# Selection of a crystal with a given minimum direct gap from crystals that contain magnesium

Objective: identify which of 13 crystals that contain magnesium has a minimum direct gap of 0.8 eV, within 0.1 eV. The minimum direct gap is calculated for one candidate at a time with PBEsol+D3 in GPAW. Structures used in these calculations had been relaxed with PBE.

Each candidate is listed with its mean atomic mass, which does not need to be calculated.

| candidate | structure | mean atomic mass (u) |
|---|---|---|
| MgZnO2 | P3m1 | 30.42 |
| Mg8TeSe3S4 | P3m1 | 42.95 |
| MgZn3Te4 | Pmm2 | 91.36 |
| Mg2BeAsP | P3m1 | 32.70 |
| MgZnCdTe3 | P3m1 | 97.48 |
| Mg2CdHgSe4 | Pmm2 | 84.69 |
| MgCd2PbO4 | Amm2 | 65.04 |
| MgSeO4 | Cmcm | 27.88 |
| CaMgI2F2 | R-3m | 59.36 |
| MgZn3Se4 | Pmm2 | 67.04 |
| Mg2Al3GaO8 | C2/m | 23.38 |
| MgO | wurtzite | 20.15 |
| MgZn7S8 | P3m1 | 46.15 |

In earlier results for crystals that contain magnesium, crystals with a higher mean atomic mass mostly had a smaller minimum direct gap, and this is used to direct the search. Run 1, MgO: 3.2 eV. Since the value exceeds the target, the search moves to a higher mean atomic mass. Mg2CdHgSe4, at 84.69 u, gives 0.8 eV. The value lies within the tolerance around the target of 0.8 eV, so this crystal is the one sought.